## A target volume per atom sought across crystals of space group Cmmm that contain oxygen

This record addresses the following question: which of 12 crystals of space group Cmmm that contain oxygen has a volume per atom of 10.3 Å³, within 0.3 Å³? The volume per atom is calculated for one candidate at a time with MACE-MPA-0 in MACE 0.3.16. The candidates and their known mean atomic mass are as follows.

| candidate | mean atomic mass (u) |
|---|---|
| MgZnO2 | 30 |
| MnCrO4 | 28 |
| ScTaAl2O7 | 36 |
| BaSr2Ta3O9 | 67 |
| As2O5 | 33 |
| Sb2O5 | 46 |
| NaTa2O5 | 58 |
| Sr2Cu3O5 | 45 |
| Pt2PbO3 | 108 |
| Zr2TiSiO8 | 32 |
| BiSbSeO2 | 88 |
| Bi2O5 | 71 |

The search draws on a tendency seen in earlier results for crystals of space group Cmmm that contain oxygen, where those with a higher mean atomic mass mostly also have a larger volume per atom. Sb2O5 is taken first. Its volume per atom comes out as 14.2 Å³. As the result exceeds the target, the next candidate should have a lower mean atomic mass. MnCrO4, with 28 u, yields 9.9 Å³. A straight line through the last two results puts the target at a mean atomic mass of about 30 u. Of the remaining candidates, MgZnO2 comes nearest (30 u) and gives 12.8 Å³. The search ended without a match. Taken together, the results so far and the search rule place the wanted crystal at a mean atomic mass between 28 u and 30 u, but none of the untried candidates falls in that range. The closest result was that of MnCrO4, at 9.9 Å³.